## Which biaxial strain in its plane gives ZrHfSe4 (single layer) the required band gap

We search for the biaxial strain in its plane that brings the band gap of ZrHfSe4 (single layer) to 0.416 eV within 0.010 eV, using PBE in GPAW with local orbitals. We relax all structures with PBEsol before these calculations. We can run calculations only at 0, +0.8, +1.6 and +2.4 %.

At +1.6 %, the first run yields 0.520 eV. Too high. Since one point does not fix the direction, a second run at 0 % follows and yields 0.319 eV.

From the last two runs, a linear estimate gives about +0.77 %. The closest setting is +0.8 %, and it gives 0.421 eV. This lies within the tolerance around the target of 0.416 eV, so the search stops after three runs.